Here we search for the share of O replaced by S that brings the formation energy of Li2SnO3 (Cmc2_1) to -1.13 eV/atom, to within 0.05 eV/atom. Each trial is a calculation with MACE-MPA-0+D3(BJ) in MACE. Only 0, 16.7, 66.7, 83.3 and 100 % are available as settings for the runs, and any answer must be chosen from among them.

Our first calculation, at 66.7 %, yields -1.30 eV/atom.

The value is below the target. Since one run does not show the direction, we try 100 % next and get -1.01 eV/atom.

A straight line through the last two runs reaches the target at about 86 %. The nearest setting available is 83.3 %, and it gives -1.13 eV/atom.

That result is close enough to the target, -1.13 eV/atom, and the search ends after three runs.